Screening of crystals that contain sulfur by maximum zone-centre phonon frequency without LO shift

The task is to find which of 11 crystals that contain sulfur has a maximum zone-centre phonon frequency without LO shift of 474.51 cm⁻¹, within 8.00 cm⁻¹. The maximum zone-centre phonon frequency without LO shift is calculated for one candidate at a time with rev-vdW-DF2 in VASP 6.6.1. From previous calculations, the following values of the mean nearest-neighbour distance are known for the candidates.

```
candidate,structure,mean nearest-neighbour distance (Å)
InS,R-3m,2.54
GeSnS2,P4/nmm,2.65
SnS,P6_3mc,2.70
PtSO,P3m1,2.22
HfPtSe2S2,P3m1,2.52
Zr2HfS6,P-3m1,2.54
Al2SeS,P-6m2,2.39
CdZnS2,P-3m1,2.44
WMo3S8,P-6m2,2.41
PdSeS,Pca2_1,2.30
RuS2,Pa-3,2.27
```

Earlier results for crystals that contain sulfur show that those with a larger mean nearest-neighbour distance mostly have a lower maximum zone-centre phonon frequency without LO shift. This trend guides the choice of candidates here.

Starting with WMo3S8, the result was 461.12 cm⁻¹.

Too low. Following the rule of thumb, Al2SeS was chosen next for its smaller mean nearest-neighbour distance of 2.39 Å, and it gave 473.27 cm⁻¹.

The result matches the target of 474.51 cm⁻¹, so this is the crystal that was looked for. The search took two runs.